## Which of the crystals that contain magnesium has the wanted band gap

The question is this. Which of 13 crystals that contain magnesium has a band gap of 5.256 eV, within 0.100 eV? The band gap is calculated for one candidate at a time, with PBE0@PBE in GPAW 26.7.0. A prior relaxation with PBE provided the crystal structures.

Each candidate is listed with its mean atomic mass, which is known beforehand.

```
candidate         structure  mean atomic mass (u)
MgZnCdO3                 Cm                  41.7
MgCd2SnO4              Pmm2                  54.0
Mg2SiGeN4                Pc                  25.7
MgZnGa4O8             F-43m                  35.5
MgSnO3     cubic perovskite                  38.2
CaMg2N2               P-3m1                  23.3
MgF2                   Pa-3                  20.8
MgZnO2                 C2/m                  30.4
MgPbO3                  R3c                  55.9
Mg2CdO3                  Cm                  34.8
BaMg2Sb2              P-3m1                  85.9
MgZnSe2                P3m1                  61.9
MgCdO2                   Cm                  42.2
```

Earlier results for crystals that contain magnesium show a pattern. Those with a higher mean atomic mass mostly have a smaller band gap. This guides the choice of candidates.

The starting candidate is MgPbO3. The value obtained is 2.416 eV.

The result lies below the target. We therefore turn to a crystal with a lower mean atomic mass: MgZnO2, at 30.4 u. Its value is 4.521 eV.

Drawing a straight line through the last two points, we expect the target at a mean atomic mass of roughly 21.5 u. We take MgF2 (20.8 u), the nearest remaining. The result is 9.748 eV.

On a linear estimate, the target corresponds to a mean atomic mass of about 29.1 u. The nearest remaining candidate is Mg2SiGeN4, with a mean atomic mass of 25.7 u. It yields 5.276 eV.

The result matches the target of 5.256 eV. This crystal is the one sought.